Screening crystals that contain zinc by minimum direct gap

Which of 10 crystals that contain zinc has a minimum direct gap of 1.4 eV, within 0.1 eV? We calculate the minimum direct gap for one candidate at a time, with r2SCAN in VASP. For each candidate, earlier calculations provide the volume per atom. We list these values below.

```
candidate           volume per atom (Å³)
Zn5SeS4 (Imm2)                      20.1
ZnCd4Te5 (R3m)                      33.9
Zn2BeHg3Se6 (Cm)                    25.1
Zn2TeSe (R3m)                       25.6
ZnHgSeS (Pmm2)                      24.2
Zn5Se2S3 (R3m)                      20.8
ScZn2Al3O8 (Cm)                     10.2
ZnPb2S3 (Immm)                      23.1
Mg2ZnHgTe3S (Pmm2)                  29.8
Zn2TeS (P-4m2)                      23.9
```

The choice follows a trend from earlier results for crystals that contain zinc: a larger volume per atom mostly comes with a smaller minimum direct gap.

We start with ZnCd4Te5. The result is 1.1 eV. Too low. Mg2ZnHgTe3S has a smaller volume per atom, 29.8 Å³. Its result is 1.1 eV. We need a higher value, so we move to a smaller volume per atom. Zn2TeSe has 25.6 Å³ and gives 1.0 eV. The result for Zn2TeSe moves away from the target. This goes against the rule of thumb. So the volume per atom is not all that counts. The search goes on. We need a higher value, so we move to a smaller volume per atom. ZnPb2S3 has 23.1 Å³ and gives 1.5 eV. This crystal fits the target of 1.4 eV. We end the search here.